Finding the pressure that gives H3CF (P2_1/c) the wanted maximum zone-centre phonon frequency without LO shift

The goal is to find the pressure at which the maximum zone-centre phonon frequency without LO shift for H3CF (P2_1/c) comes to 3110.4 cm⁻¹, within 0.2 cm⁻¹. I ran rVV10 calculations in the unnamed code at several settings. Only 0, 0.5, 1 and 1.5 GPa are available as settings for the runs, so intermediate values can't be checked directly.

I started at 0 GPa and got 3089.8 cm⁻¹.

Since the first run used an extreme setting and its value was too low, the search can only move one way from there. The next run, with 1 GPa, gave 3110.5 cm⁻¹. This one is inside the tolerance, which ends the search.